### Search over pressure for a wanted maximum zone-centre phonon frequency without LO shift of SnPbTeSe (R3m)

Which pressure gives SnPbTeSe (R3m) a maximum zone-centre phonon frequency without LO shift of 127.21 cm⁻¹ within 0.60 cm⁻¹? Runs with PBEsol in GPAW 26.7.0 answer this. Calculations can be run at 0, 1, 2 and 3 GPa and at no other settings.

At 0 GPa: 122.53 cm⁻¹. The first run used the extreme setting, and its value was too low, so only settings on one side remain. Next is 2 GPa, giving 128.87 cm⁻¹. The target lies between the results at 0 GPa and 2 GPa, so next 1 GPa: 125.78 cm⁻¹. The available settings cannot reach 127.21 cm⁻¹ within tolerance. It falls between the results for the neighbours 1 GPa and 2 GPa, of which 1 GPa is nearer at 125.78 cm⁻¹. Linear interpolation suggests a setting of about 1.5 GPa.

All runs, in the order made:

| pressure (GPa) | max. phonon at Γ, no LO shift (cm⁻¹) |
|---|---|
| 0 | 122.53 |
| 2 | 128.87 |
| 1 | 125.78 |